Which biaxial strain in the (0001) plane brings the density of Zn3HgS4 (P3m1) to 5.007 g/cm³, within 0.010 g/cm³? Calculations with PET-OMat-S in UPET 0.3.1 can answer this. It should be said that the calculations are restricted to -1.5, -0.75, 0, +0.75 and +1.5 %.

At +0.75 %, the calculation gives 4.955 g/cm³.

At this point the result is too low. It is known that stretching a crystal usually lowers its density, so the search moves to -0.75 %. This gives 5.059 g/cm³.

A straight line through the last two runs reaches the target at about 0.00 %. The nearest available setting is 0 %, which gave 5.007 g/cm³.

The target is met at 0 %, where the calculation gives 5.007 g/cm³. In total, three runs were made.

For reference, the table below lists all runs described above, in the order in which they were made.

| strain (%) | density (g/cm³) |
|---|---|
| 0.75 | 4.955 |
| -0.75 | 5.059 |
| 0 | 5.007 |